We need the strain along [001] under uniaxial stress that brings the transverse strain of Li2Se (antifluorite) to 0.165 %, within 0.030 %. Runs are made with PBEsol in SIESTA. Runs are possible at -1.6, -0.8, +0.8 and +1.6 % only.

At -1.6 %, the first calculation gives 0.346 %. Current result: too high. From physics, a crystal that is stretched in one direction usually shrinks across it. So the search moves to +0.8 %. Result: -0.150 %. The last two points, joined by a straight line, hit the target near -0.72 %. Next run: -0.8 %. Result: 0.167 %. This is within the tolerance. The search ends after three runs.